Which of 12 single layers has an ionisation energy of 7.437 eV, within 0.080 eV? To find out, we calculate the ionisation energy of one candidate after another with HSE06 in VASP. These calculations start from structures that had previously been relaxed with r2SCAN.

The table below gives the band gap of the candidates, as obtained in earlier calculations.

| candidate | band gap (eV) |
|---|---|
| GeSnS4 | 1.852 |
| MgO | 4.279 |
| HfS2 | 2.166 |
| HfSn3S8 | 1.689 |
| PtS2 | 2.673 |
| MoTeSe | 1.649 |
| ThTe3 | 1.430 |
| WMoTe3S | 1.439 |
| WSe2 | 2.004 |
| Cs2O | 1.272 |
| CoBr2 | 3.495 |
| Cr2AsPS8 | 1.770 |

The choice of candidates is guided by earlier results for single layers, in which a larger band gap mostly came with a higher ionisation energy. We start with PtS2, which gives 7.044 eV. Since the value is too low, the next candidate is CoBr2, with a larger band gap of 3.495 eV. Its result is 7.382 eV. This crystal is the one sought, and the search ends with two runs in total.